The aim is to find, among 14 crystals of space group P3m1, a crystal whose volume per atom comes to 26.78 Å³ within 0.50 Å³. The volume per atom of one candidate at a time is calculated with PBE+D3(BJ) in the unnamed plane-wave code.

Each candidate's mean atomic mass was already known, and these values are collected below.

```
candidate	mean atomic mass (u)
Sc2Bi2AsCl	103.04
Ta3WSeS7	85.84
Ga5In3Te2Se2S4	77.15
VPSe2S2	50.66
Ga2Cu2Se3S	66.94
NbWTeS3	83.42
Ta2Mo2TeSe7	102.85
Ge2Se3S	69.04
In4Te2SeS	103.19
Ga8Te2Se3S3	71.63
TiPtTe2Se2	109.35
NbWSeS3	75.32
ScInTe3	108.52
TaWSe2S2	97.81
```

Earlier results for crystals of space group P3m1 show that those with a higher mean atomic mass mostly have a larger volume per atom, and this guided the choice of candidates.

1. The search starts with Sc2Bi2AsCl, whose volume per atom comes out at 25.06 Å³.
2. Since the value lies below the target, the search moves to a higher mean atomic mass and takes ScInTe3 (108.52 u), which yields 33.55 Å³.
3. The last two results, joined by a straight line, point to a mean atomic mass of about 104.15 u. Since In4Te2SeS comes nearest among those left, with 103.19 u, it is calculated next and gives 31.57 Å³.

For this search, the expected mean atomic mass lay between 103.04 u and 103.19 u, as indicated by the results so far and by the rule used to choose candidates. Since no untried candidate has a mean atomic mass in that window, the search was ended there. The closest value came from Sc2Bi2AsCl, at 25.06 Å³.